Using rev-vdW-DF2 in CP2K 2026.2, we calculate the Debye temperature of 10 crystals that contain lithium one at a time until one lies within 6.00 K of 265.44 K. Earlier calculations give the volume per atom for every candidate. These values are collected in the following table.

```
candidate	structure	volume per atom (Å³)
LiIn2Ir	Heusler	17.421
Li2AlAg	F-43m	15.629
Li2NiO2	Immm	9.447
LiGaS2	I-42d	20.238
LiCl	zinc blende	20.590
BaLiSb	P-6m2	32.045
LiIn2Rh	Heusler	17.354
Li2PtO2	Immm	10.757
LiCSN	R3m	20.091
BaLiBi	P-6m2	34.063
```

For crystals that contain lithium, earlier results link a larger volume per atom to a lower Debye temperature in most cases. The choice of candidates follows this rule.

Starting with LiIn2Ir, we get 245.26 K.

The result falls short of the target. We pick a crystal with a smaller volume per atom, Li2AlAg at 15.629 Å³, and obtain 350.87 K.

Drawing a straight line through the last two results gives a volume per atom of about 17.079 Å³ for the target. Next, then, is LiIn2Rh (17.354 Å³), with 265.53 K.

The search ends with this crystal, which meets the target after three runs.